To establish the biaxial strain in the (0001) plane that gives MoP (NiAs type) a volume per atom of 14.859 Å³, within 0.020 Å³, a series of SevenNet-l3i5 calculations is run in SevenNet 0.13.0. Calculations are available only at 0, +1, +2 and +3 %.

At 0 %, the starting point, the calculation gives 14.458 Å³. The value obtained so far is too low. Since stretching a crystal usually gives it more volume, the next setting is +1 %, which gives 14.589 Å³. A straight line through the two most recent results suggests the target near +3.1 %. The closest available setting is at +3 %, and there the value is 14.854 Å³. This satisfies the tolerance. The search therefore ends, having required three runs in total.